Which of 12 crystals that contain tungsten has a Debye temperature of 340.3 K, to within 10.0 K? Candidates are calculated one after another with PET-OMat-S in UPET. The mean nearest-neighbour distance of each candidate is known from earlier calculations and is listed below.

```
candidate  structure  mean nearest-neighbour distance (Å)
ZrV2W3Si3       Amm2                                2.530
Ta3NbW4         Pmmm                                2.786
NiWSi4          C2/m                                2.368
W7MoN8          Imm2                                2.174
BaCaWMoO8        I-4                                1.942
NbW2Si6         C222                                2.562
Co6WMo        P4/mmm                                2.533
W2MoSi6         C222                                2.568
TaRe2WP4        Amm2                                2.456
Ti2CrWC4        R-3m                                2.132
TiWSe2         P-3m1                                2.590
CrW2MoN4        P3m1                                2.136
```

Previous results for crystals that contain tungsten suggest that the Debye temperature is mostly lower when the mean nearest-neighbour distance is larger, and the candidates are chosen accordingly. For the first candidate, W7MoN8, the calculation yields 557.1 K. Too high, so TiWSe2 is tried next, with a larger mean nearest-neighbour distance of 2.590 Å. Its result is 376.3 K. With the value too high, Ta3NbW4 is chosen next for its larger mean nearest-neighbour distance of 2.786 Å. The calculation returns 267.2 K. The search ends here without a match. Judging by the results obtained so far and by the rule that guided the search, the crystal sought should have a mean nearest-neighbour distance between 2.590 Å and 2.786 Å, yet none of the candidates not yet computed falls within that interval. The closest value found was that of TiWSe2, at 376.3 K.